## Searching crystals of space group I-4m2 for a given formation energy

Question: which of 13 crystals of space group I-4m2 has a formation energy of -1.12 eV/atom, within 0.10 eV/atom? We calculate the formation energy with LDA in GPAW 26.7.0, one candidate at a time.

For every candidate, the mean nearest-neighbour distance is available from earlier calculations. They are listed below.

| candidate | mean nearest-neighbour distance (Å) |
|---|---|
| InGeSbSe4 | 2.7430 |
| GaB2SbAs2 | 2.1947 |
| GaSi | 2.5722 |
| CeFeRuP2 | 2.4211 |
| TiSnO4 | 1.9673 |
| LaGa3Cu | 2.6285 |
| TiGeO4 | 1.8889 |
| ZrHfGe2O8 | 1.8082 |
| Ga2BP3 | 2.1862 |
| TiSiO4 | 1.7903 |
| InGeBiS4 | 2.6412 |
| Ga3Sb2As | 2.5422 |
| Si2Ge3Sn | 2.4356 |

Among crystals of space group I-4m2, a larger mean nearest-neighbour distance has mostly gone with a higher formation energy in earlier results, so the search uses that.

Starting with LaGa3Cu, we get a formation energy of -0.55 eV/atom.

Too high. So next a crystal with a smaller mean nearest-neighbour distance: CeFeRuP2, whose mean nearest-neighbour distance is 2.4211 Å. It gives -1.06 eV/atom.

That matches the target of -1.12 eV/atom, so this crystal is the one, found after two runs.